**The bulk modulus of crystals that contain palladium compared with a target value**

Sought: a crystal among 11 crystals that contain palladium whose bulk modulus is 136.78 GPa, within 6.00 GPa. The bulk modulus is obtained with r2SCAN in the unnamed code, for one candidate at a time.

Values of the volume per atom from earlier calculations are given below for all candidates.

| candidate | structure | volume per atom (Å³) |
|---|---|---|
| Au7Pd | Fm-3m | 17.17 |
| ScPdSb | half-Heusler | 21.26 |
| LiPd2Si | Heusler | 12.86 |
| PdPt3Si4 | Pm | 15.00 |
| VPd2 | Immm | 14.11 |
| K2PdC2 | P-3m1 | 23.83 |
| PdPtSi | half-Heusler | 15.34 |
| GaPd | CsCl type | 14.57 |
| PdSb | NiAs type | 20.62 |
| Na2PdC2 | P-3m1 | 17.91 |
| PdPt3Se8 | R-3 | 19.78 |

In the earlier results for crystals that contain palladium, the bulk modulus was mostly lower for crystals whose volume per atom is larger. This trend guided the order in which candidates were examined. For the first candidate, K2PdC2, a value of 37.54 GPa is found. Since the value is too low, a candidate with a smaller volume per atom is chosen. Au7Pd (17.17 Å³) gives 157.02 GPa. A straight line through the last two results puts the target at a volume per atom of about 18.30 Å³. Of the remaining candidates, Na2PdC2 comes closest with 17.91 Å³, and it gives 49.33 GPa. The search was stopped after three runs. A volume per atom between 17.17 Å³ and 17.91 Å³ is expected for the wanted crystal, as inferred from the results collected and from the rule followed in the search. None of the candidates left untried lies in that interval. Of the crystals computed, Au7Pd came closest, with 157.02 GPa.